Selecting one of the crystals that contain tellurium by its electronic permittivity

Which of 9 crystals that contain tellurium has an electronic permittivity of 7.55, within 0.10? Candidates are calculated one at a time with r2SCAN in the unnamed code.

For each candidate, the band gap has been calculated before. These values are summarised in the table that follows.

| candidate | structure | band gap (eV) |
|---|---|---|
| ZnBeTe2 | P-4m2 | 2.1 |
| ZnTe | wurtzite | 1.8 |
| Pb4TeSO10 | Cm | 2.1 |
| ZnBe3Te4 | P-43m | 2.3 |
| ZnTe | zinc blende | 1.8 |
| ZnBeTeSe | Pmm2 | 1.9 |
| BeTe | zinc blende | 2.4 |
| Zn3BeTe4 | P-43m | 2.3 |
| MgTe | zinc blende | 3.1 |

Earlier results for crystals that contain tellurium show that those with a larger band gap mostly have a lower electronic permittivity. This guides the choice among the candidates. For ZnBeTeSe, the first candidate, the electronic permittivity is 6.72. Since the value is too low, ZnTe (wurtzite) is taken next for its smaller band gap of 1.8 eV. The result is 7.65. The crystal therefore meets the target. No further candidates were examined.